Screening crystals of space group P4/mmm by density

Which of 14 crystals of space group P4/mmm has a density of 6.218 g/cm³, within 0.200 g/cm³? Each candidate is calculated in turn. The calculations use PBE in VASP 6.6.1.

Known values of the mean atomic mass for the candidates are these.

```
candidate	mean atomic mass (u)
ZrAgO4	43.8
BeS	20.5
MgWH5	30.5
Dy2H	108.7
YAuTe	137.8
BeCd2S2	59.6
Cd	112.4
LaNiI	108.2
ZnGa2F	56.0
Si2C3	18.4
Ru2Si2N	54.5
Zr2Cl	72.6
Pt2Te	172.6
LiAl5	23.6
```

Among crystals of space group P4/mmm, a higher mean atomic mass mostly goes with a higher density. Earlier results show this. The choice of candidate follows from it. The first candidate is Zr2Cl. Its density comes out at 5.771 g/cm³. The value falls short. A higher mean atomic mass should help. LaNiI has 108.2 u and gives 6.342 g/cm³. The match is found. The search ends here, after two runs.